Using SIESTA with PBE+D3, candidates from 9 crystals of four elements are calculated one by one until one has a volume per atom of 11.91 Å³ within 0.60 Å³.

The table below lists the mean atomic mass of each candidate, which is already known.

\begin{tabular}{lr}
\hline
candidate & mean atomic mass (u) \\
\hline
ZnCdP2O6 (R3) & 34 \\
Ba3Sr2CdO6 (Pmmm) & 66 \\
CsLiZnF4 (P4/mmm) & 40 \\
MgZn2CdO4 (P4/mmm) & 41 \\
Zn2SiSnN4 (Pc) & 42 \\
AlGa3In2As6 (P31m) & 76 \\
Mg3Si2SnN6 (P31m) & 28 \\
Ga2InSb2As (P3m1) & 95 \\
MgZn2CdO4 (P4mm) & 41 \\
\hline
\end{tabular}

Guiding the choice is a trend from earlier results for crystals of four elements: those with a higher mean atomic mass mostly have a larger volume per atom.

With CsLiZnF4 as the starting point, the result is 16.42 Å³.

With the value too high, Mg3Si2SnN6 is tried next for its lower mean atomic mass of 28 u. Result: 11.98 Å³.

That matches the target of 11.91 Å³, so this is the crystal the search was looking for. Total: two runs.